We look for a crystal among 10 crystals that contain zirconium with an entropy at 298 K of 13.49 J/(K·mol of atoms), to within 0.70 J/(K·mol of atoms). Each run covers one candidate, with PBEsol in VASP 6.6.1. The table lists the mean nearest-neighbour distance of each candidate as obtained in earlier calculations.

| candidate | structure | mean nearest-neighbour distance (Å) |
|---|---|---|
| ZrBeSi | P6_3/mmc | 2.3619 |
| YZrB4 | Pmmm | 2.0803 |
| ZrW2 | cubic Laves | 2.8352 |
| ZrPdGe | half-Heusler | 2.6383 |
| ZrPdSi | half-Heusler | 2.6135 |
| ZrInN2 | P4/mmm | 2.3013 |
| ZrInAu2 | Heusler | 2.9086 |
| Sc3ZrN4 | Pm-3m | 2.2447 |
| ZrTiN2 | P-6m2 | 2.1762 |
| ZrHfNi4Si4 | Cmmm | 2.3686 |

The choice is guided by earlier results for crystals that contain zirconium: there, a larger mean nearest-neighbour distance mostly means a higher entropy at 298 K.

Starting with ZrInAu2, we obtain an entropy at 298 K of 47.57 J/(K·mol of atoms). Since the value is too high, we pick ZrTiN2, whose mean nearest-neighbour distance is smaller at 2.1762 Å. The result is 15.59 J/(K·mol of atoms). The last two results, joined by a straight line, point to a mean nearest-neighbour distance near 2.1281 Å. Among those left, YZrB4 at 2.0803 Å is closest, and it gives 13.29 J/(K·mol of atoms). That matches the target of 13.49 J/(K·mol of atoms), so this crystal is the one sought. The search ends after three runs.